**Sheets that contain iodine screened for a given electron affinity**

The task was to find which of 9 sheets that contain iodine had an electron affinity of 3.764 eV, within 0.100 eV. The electron affinity was calculated with LDA in SIESTA for one candidate at a time.

We started from the band gap of the candidates, which earlier calculations had already provided, as given below.

| candidate | form | band gap (eV) |
|---|---|---|
| RbI | single layer | 4.31 |
| CdI2 | parallel, I over I | 2.32 |
| LiIO4 | single layer | 2.03 |
| MgI2 | 3 layers | 3.49 |
| KI | single layer | 4.51 |
| PbI2 | turned 180°, I over a deeper I | 2.36 |
| ZrIN | 2 layers | 1.10 |
| YIO | single layer | 3.42 |
| MgIBr | single layer | 3.69 |

The choice of the next candidate followed earlier results for sheets that contain iodine, in which a larger band gap was mostly accompanied by a smaller electron affinity.

1. The search began with LiIO4. Its electron affinity was calculated as 6.516 eV.
2. Because the last result was too high, RbI, with a larger band gap of 4.31 eV, was calculated next and gave 1.320 eV.
3. From the last two results, a linear estimate pointed to a band gap of about 3.24 eV. Among the remaining candidates, YIO was closest, with 3.42 eV, and its result was 2.989 eV.
4. Since the value was too low, the next candidate had a smaller band gap. This was PbI2, with a band gap of 2.36 eV, and it gave 3.712 eV.

This was the crystal in question, found after four runs.